## Cu4SeSO2 (P2): density as a function of biaxial strain in the (001) plane

This entry seeks the biaxial strain in the (001) plane at which Cu4SeSO2 (P2) has a density of 5.69 g/cm³. A deviation of 0.01 g/cm³ is accepted. The runs use PET-OMat-S in UPET. Runs are available only at the following settings: -2.25, -1.5, -0.75 and 0 %.

The first run, at 0 %, gives 5.58 g/cm³. It is known that stretching a crystal usually lowers its density. The value reached so far is too low. The next run therefore uses -0.75 %. Its result is 5.64 g/cm³. A linear estimate from the last two runs puts the target near -1.38 %. The run is made at -1.5 %, the closest setting. The result is 5.70 g/cm³. The target is met at -1.5 %. The value there is 5.70 g/cm³. The search used three runs.